The aim was to find the thickness of a film with (10-10) faces that brings the mean nearest-neighbour distance of Ti (hcp) to 2.8438 Å, within 0.0010 Å. I calculated it with PBE in Quantum ESPRESSO. Only the settings 5.1, 7.6, 10.2 and 12.7 Å are open to calculation here.

My first run was at 12.7 Å, and the result is 2.8478 Å.

The first run was at an extreme setting and gave a value that was too high. Only settings on one side of it remain, so I continued with 10.2 Å, which gives 2.8441 Å.

This is within the tolerance, so I ended the search here.